For Zr3HfO8 (P-4m2), runs with PBEsol in Quantum ESPRESSO 7.5 were used to locate the biaxial strain in the (001) plane that gives an in-plane stress of −9.535 GPa ± 0.900 GPa. The search is restricted to the computed settings, namely -1.5, -0.75, +0.75 and +1.5 %.

The run at −0.75 %, the first of the series, gives −4.458 GPa.

As more stretching needs more tensile stress, and the value obtained so far was too high, the search continued with −1.5 %. The result was −9.096 GPa. As the result falls within the tolerance, the search is complete.